# Choice of biaxial strain in the (0001) plane for a target density in Co3Ni2Pd2 (R3m)

For Co3Ni2Pd2 (R3m) I look for the biaxial strain in the (0001) plane that brings the density to 9.64 g/cm³ within 0.02 g/cm³. The runs are EAM calculations done in LAMMPS 22 Jul 2025. I can only run calculations at the following settings: -1.6, -0.8, 0, +0.8 and +1.6 %.

I start at 0 % and obtain 9.72 g/cm³.

The value so far is too high. Since stretching a crystal usually lowers its density, I move to +1.6 %, which gives 9.54 g/cm³.

Drawing a straight line through the two latest results, I expect the target at roughly +0.71 %. The nearest setting I can use is +0.8 %. It gives 9.63 g/cm³.

With this value inside the tolerance, the search is complete after three runs.